## Looking through crystals that contain ruthenium for a suitable density

There are 10 crystals that contain ruthenium to choose from, and the one wanted has a density of 8.995 g/cm³, to within 0.200 g/cm³. Its density is found by calculations with r2SCAN in GPAW 26.7.0, done for one candidate after another. The table below lists the known mean atomic mass for each of the candidates.

| candidate | structure | mean atomic mass (u) |
|---|---|---|
| CoNiRu2Si8 | P2/m | 45.4 |
| RuMo | WC type | 98.5 |
| ZrHfRu4Si4 | P4/mmm | 78.6 |
| Co2RuSi6 | P-3m1 | 43.0 |
| PtRuSiGe | Pmn2_1 | 99.2 |
| TiRuCN | R3m | 43.7 |
| MnRu | CsCl type | 78.0 |
| NbRu | CsCl type | 97.0 |
| TiVRu2 | Heusler | 75.2 |
| TaRu3 | Cu3Au type | 121.0 |

The choice of candidates was guided by a trend seen in earlier results for crystals that contain ruthenium: those with a higher mean atomic mass mostly have a higher density.

The first calculation is for MnRu and gives 9.574 g/cm³. Since the result is above the target, a crystal with a lower mean atomic mass is chosen next. This is TiVRu2, whose mean atomic mass is 75.2 u, and it gives 8.965 g/cm³. This result is close enough to the target of 8.995 g/cm³, so the search ends with this crystal after two runs.